**Finding the biaxial strain in the (100) plane that gives BaCoSO (Cmcm) a chosen mean nearest-neighbour distance**

For BaCoSO (Cmcm) we are looking for the biaxial strain in the (100) plane that gives a mean nearest-neighbour distance of 2.281 Å, with a tolerance of 0.001 Å. The calculations use PBE in Quantum ESPRESSO 7.5. Keep in mind that runs are possible only at -2, -1, 0, +1 and +2 %, and at no other setting.

Starting at 0 %, we get 2.267 Å. The result is too low. It helps to recall that stretching a crystal usually moves its atoms apart. Following that, we try +1 %, which gives 2.273 Å. A straight line through the last two runs reaches the target at about +2.3 %. The nearest setting we can use is +2 %, and it gives 2.281 Å. Close enough, so no further runs are needed.